At what strain along [001] under uniaxial stress does the density of In2BSb3 (Imm2) come to 5.822 g/cm³, to within 0.005 g/cm³? I looked for it with r2SCAN, run in VASP. The settings available to me are -2.4, -1.2, 0, +1.2 and +2.4 %, and nothing in between.

I started at -2.4 %. That gives 5.891 g/cm³. Right now the value is too high. Since stretching a crystal usually lowers its density, I moved to -1.2 %. The value there is 5.868 g/cm³.

The linear estimate from the last two runs is about +1.2 %. I used +1.2 %, the closest setting, and got 5.819 g/cm³. That is within the tolerance, so the search stops here.